## Searching crystals that contain cerium for a chosen formation energy

Calculations with r2SCAN in VASP 6.6.1 are used to find which of 13 crystals that contain cerium has a formation energy of −0.53 eV/atom. Candidates are taken one by one, and a deviation of up to 0.10 eV/atom is accepted. Earlier calculations give the mean nearest-neighbour distance for each candidate, as listed below.

```
candidate           mean nearest-neighbour distance (Å)
Ce2CuO4 (I4/mmm)                                 2.1938
CeCuPbO4 (I4mm)                                  2.1637
CeZnCuO4 (I4mm)                                  2.0344
Ce3ZrO8 (P4/mmm)                                 2.3037
CeIr5 (P6/mmm)                                   2.7079
CeCu2Si2 (I4/mmm)                                2.5216
Ce2ZrO6 (P-3m1)                                  2.2551
Ce2GaSb4As (I4mm)                                3.1289
CeN (rock salt)                                  2.5193
CeZr3 (Cu3Au type)                               3.2544
LaCe2Ir9 (R3m)                                   2.7550
CeIr3 (R-3m)                                     2.7491
CeCdCuO4 (I4mm)                                  2.1192
```

Previous results for crystals that contain cerium suggest a link: a larger mean nearest-neighbour distance mostly comes with a higher formation energy. The choice of candidates follows this.

For a start, CeZnCuO4 is taken. Its formation energy is −2.06 eV/atom. The result is below the target. A crystal with a larger mean nearest-neighbour distance is next, CeN at 2.5193 Å, and it gives −1.73 eV/atom. Too low. The search moves to a larger mean nearest-neighbour distance and takes LaCe2Ir9 (2.7550 Å). Its result is −0.64 eV/atom. The value lies below the target, so the next candidate needs a larger mean nearest-neighbour distance. Ce2GaSb4As, with 3.1289 Å, gives −0.59 eV/atom. The result meets the target value −0.53 eV/atom. This crystal is the one sought, found after four runs.